Target: band gap of 0.29 eV (tolerance 0.06 eV). Candidates: 16 crystals that contain selenium. Method: PBEsol, GPAW, one candidate per run. Crystal structures were relaxed with PBE before these calculations. Mean atomic mass is already known for each candidate:

| candidate | mean atomic mass (u) |
|---|---|
| Ge2TeSe (R-3m) | 88.0 |
| Sc2SeO2 (I4/mmm) | 40.2 |
| Mg5Te3Se2 (C2/m) | 66.2 |
| Rb2K2SeS4 (Cmm2) | 50.7 |
| BaAu2Se2 (I4/mmm) | 137.8 |
| KVCu2Se4 (Ama2) | 66.6 |
| SrCaCu2Se4 (P4/mmm) | 71.3 |
| Pb4Te2SeS (Pmm2) | 149.4 |
| NaLi2ZrCuSe4 (P-42m) | 56.4 |
| Zr2FeSe2S2 (Cm) | 65.8 |
| Cd2SeS (Pmn2_1) | 84.0 |
| NbV2MoSe8 (Pmmm) | 76.9 |
| Cd6SnTe6Se (Cm) | 117.0 |
| Li5TaSe5 (C2/m) | 55.5 |
| MgZn2CdSe4 (P-42m) | 72.9 |
| ScZn2CuSe4 (I-42m) | 69.4 |

The choice of the next candidate follows a trend seen in earlier results for crystals that contain selenium: a higher mean atomic mass mostly comes with a smaller band gap.

1. The search starts with Sc2SeO2, which gives 1.13 eV.
2. This is too high, so a crystal with a higher mean atomic mass is next: Cd2SeS, with 84.0 u. It gives 0.53 eV.
3. The value is too high. Cd6SnTe6Se, whose mean atomic mass is higher at 117.0 u, is calculated next and gives 0.00 eV.
4. Fitting a straight line to the last two points gives a mean atomic mass of about 98.9 u. Ge2TeSe, at 88.0 u, is the nearest match left. It yields 0.24 eV.

This is the crystal being searched for, and the search ends.